**Tuning the volume per atom of ScPO4 (I-4) by biaxial strain in the (001) plane**

Calculations with PBE, performed in the unnamed code, are used to determine the biaxial strain in the (001) plane at which ScPO4 (I-4) attains a volume per atom of 22.25 Å³, within 0.01 Å³. Runs are restricted to the settings 0, +0.8, +1.6 and +2.4 %.

The initial run is made at 0 % and gives 22.08 Å³. At this stage the result was too low. It is known that stretching a crystal usually gives it more volume. Accordingly, the search moved to +0.8 %, where the calculated value was 22.15 Å³. The straight line through the two most recent points crosses the target at about +1.94 %. A run at +1.6 %, the nearest available setting, gives 22.20 Å³. A linear estimate from the last two runs places the target near +2.40 %. The closest available setting is +2.4 %, which gives 22.24 Å³. As this is within the tolerance of the target value, no further runs were made. The search required four runs.